# Finding the pressure that gives Zn (hcp) the wanted mean nearest-neighbour distance

I want to know at which pressure the mean nearest-neighbour distance of Zn (hcp) comes to 2.52 Å, within 0.01 Å. To find out, I run PBEsol calculations in Quantum ESPRESSO. I can only run the calculation at the following settings: 0, 4, 8 and 12 GPa.

My first run is at 0 GPa. The result is 2.57 Å. My result is too high at this point. Since pressure usually brings the atoms closer together, the next setting should be 4 GPa. It gives 2.56 Å.

The direction was right and the step too small. At 8 GPa, further on, the value is 2.54 Å. From the last two runs, a straight line suggests about 12.0 GPa. I take 12 GPa, the nearest available setting, which gives 2.52 Å. That is close enough to the target of 2.52 Å, and I stop after four runs.